Which of 10 crystals of space group C2/m has a minimum direct gap of 1.168 eV within 0.100 eV? Minimum direct gap is calculated one candidate at a time with LDA in CP2K 2026.2.

Below are the volumes per atom of all candidates, as calculated earlier.

| candidate | volume per atom (Å³) |
|---|---|
| Mg2ZnC3N6 | 10.49 |
| Sc3InN4 | 11.26 |
| Bi4BrNO4 | 17.65 |
| NaBiO3 | 14.67 |
| As2Te3 | 27.54 |
| MgTiO3 | 11.22 |
| Al5InN6 | 8.85 |
| Si3Ge | 20.06 |
| Al4GeO8 | 9.64 |
| Sc4GaN5 | 10.59 |

The search is guided by earlier results for crystals of space group C2/m: where the volume per atom is larger, the minimum direct gap is mostly smaller.

The first candidate, Bi4BrNO4, gives 0.358 eV. Since the result falls short, the next pick has a smaller volume per atom: Sc3InN4 at 11.26 Å³, yielding 1.385 eV. The value is above the target, so the next candidate has a larger volume per atom. This is NaBiO3 (14.67 Å³), which gives 1.175 eV. This crystal is the one looked for, and the search ends here.